At which strain along [100] under uniaxial stress does the minimum direct gap of Cu2HgGeS4 (I-42m) reach 0.33 eV, within 0.01 eV? We answer this with r2SCAN+D3(BJ)+SOC calculations in the unnamed code. The setting must come from the list -2, -1, 0, +1 and +2 %, as these are the only values at which a run is possible.

We start the search at 0 %, which gives 0.36 eV.

The value exceeds the target, and one point alone gives no direction. We therefore run at +1 % and find 0.33 eV.

This meets the target 0.33 eV within the tolerance and ends the search after two runs.